Pressure as a means to set the volume per atom of GaSbTeS2 (Imm2)

Using UPET 0.3.1 with PET-OMAD-S, we search for the pressure that brings the volume per atom of GaSbTeS2 (Imm2) to 28.0 Å³ within 0.2 Å³. Calculations are available only at 0, 1, 2 and 3 GPa.

The run at 0 GPa returns 29.5 Å³. The value is too high. Since pressure lowers the volume per atom, the next setting is 2 GPa, which gives 26.8 Å³. From a straight line through the last two points, the target lies near 1.1 GPa. The run at 1 GPa, closest to it, yields 27.9 Å³. This is within tolerance, and the search ends.